The target is a density of states near the Fermi level of 0.510 states/eV per atom for Co2AsP (Pmc2_1), within 0.005 states/eV per atom. The setting to vary is biaxial strain in the (001) plane. Each run uses PBEsol in VASP 6.6.1. The settings at which a calculation may be performed are restricted to -3.6, -2.4, -1.2 and 0 %.

A first calculation at 0 % gives 0.559 states/eV per atom. The first value was too high. It came from a setting at the end of the range. Every other setting lies on the same side. We try −1.2 % and get 0.509 states/eV per atom. This is within the tolerance. The search ends here.